Determination of the strain along [1-100] under uniaxial stress required for a target uniaxial stress in NbWTe4 (P-6m2)

For NbWTe4 (P-6m2), the strain along [1-100] under uniaxial stress required to bring the uniaxial stress to −0.978 GPa, within 0.100 GPa, was established by a series of rev-vdW-DF2 calculations with VASP. No runs are possible at settings other than -1, -0.5, +0.5 and +1 %.

The search was started at +0.5 %, where 0.504 GPa was found.

The value obtained so far was too high. Since more stretching needs more tensile stress, the search moved to −1 %, which gave −1.003 GPa. This is within the tolerance, and the search was therefore ended.